Wanted is the biaxial strain in the (110) plane at which the density of NaMnBi (P4/nmm) comes to 6.063 g/cm³, give or take 0.010 g/cm³. The answer comes from calculations with r2SCAN in VASP. The available settings are limited to -1.5, -0.75, 0, +0.75 and +1.5 %.

A first calculation at +0.75 % yields 6.002 g/cm³.

So far the value is too low. It is known that stretching a crystal usually lowers its density. This points to -0.75 % as the next setting. The result is 6.116 g/cm³.

A linear estimate from the last two runs puts the target at about -0.05 %. The closest setting on offer is 0 %. It gives 6.063 g/cm³.

This is within the tolerance. The search ends.